Question: which thickness of a film with (001) faces brings the electron affinity of ScN (rock salt) to 3.105 eV, within 0.010 eV? Method: r2SCAN in VASP. Structures were relaxed beforehand with PBE. Runs are available only at 6.8, 9, 11.3 and 13.6 Å.

The first calculation is done at 9 Å. It gives 3.226 eV. The result is too high. With only one point, the direction is unknown. A second run at 11.3 Å gives 3.328 eV.

That step was in the wrong direction. A run at 6.8 Å, on the opposite side, gives 3.112 eV. This lies close enough to the target of 3.105 eV. The search stops after three runs.